# Which share of Ge replaced by Li gives the target maximum gap near the Fermi level for Ge2TeSe (sheet)

The question was at which share of Ge replaced by Li the maximum gap near the Fermi level of Ge2TeSe (sheet) reached 0.522 eV, within 0.009 eV. I answered it with calculations using PBEsol in GPAW with local orbitals. The set of settings open to calculation was 0, 5.56, 12.5 and 25 %, and nothing else.

At 0 %, the first result was 0.579 eV. The result from the first run, made at an end setting, was too high. Because no setting existed past that end, the search could only continue in one direction, and 5.56 % gave 0.549 eV.

A linear estimate from the previous two points gave about 10.6 %. I ran the nearest available setting, 12.5 %, which gave 0.505 eV. No setting hit the target. The results for 5.56 % and 12.5 %, which are neighbours among the available settings, bracketed 0.522 eV, but neither was within the tolerance. The closest was 12.5 % at 0.505 eV, and a straight line between the two results reaches the target at about 9.8 %.